Target: a density of 3.292 g/cm³ ± 0.200 g/cm³, among 11 crystals that contain selenium. Each density is calculated individually with BLYP in VASP. The mean atomic mass is available for each candidate beforehand:

| candidate | structure | mean atomic mass (u) |
|---|---|---|
| SnSe | rock salt | 98.8 |
| NaBe2Se2 | P-6m2 | 39.8 |
| Li2Se | antifluorite | 31.0 |
| PbSe | rock salt | 143.1 |
| CdSe | zinc blende | 95.7 |
| CdSe | rock salt | 95.7 |
| PbSe | CsCl type | 143.1 |
| CdSe | wurtzite | 95.7 |
| HgSe | zinc blende | 139.8 |
| PtSe | WC type | 137.0 |
| ZnSe | zinc blende | 72.2 |

Earlier results for crystals that contain selenium show that those with a higher mean atomic mass mostly have a higher density. This guides the choice of the next candidate.

For SnSe, the first candidate, the calculated density is 5.453 g/cm³. Above the target, so the search turns to a lower mean atomic mass. ZnSe, at 72.2 u, yields 4.788 g/cm³. That is too high, so a crystal with a lower mean atomic mass comes next: NaBe2Se2, with a mean atomic mass of 39.8 u. It gives 3.387 g/cm³. This crystal matches the target of 3.292 g/cm³, and the search ends after three runs.